Finding the share of W replaced by Ta at which W5Mo (Cmmm) reaches a target lattice parameter c

At what share of W replaced by Ta is the lattice parameter c of W5Mo (Cmmm) 13.431 Å, to within 0.005 Å? We find out with EAM calculations in LAMMPS 22 Jul 2025. Runs are possible only at 0, 5, 10 and 20 %.

A run at 10 % opens the search with 13.476 Å. That is too high. One run does not show which way to go, so a second run follows at 0 %. It gives 13.429 Å. At 0 %, with 13.429 Å, the target of 13.431 Å is met. The search takes two runs.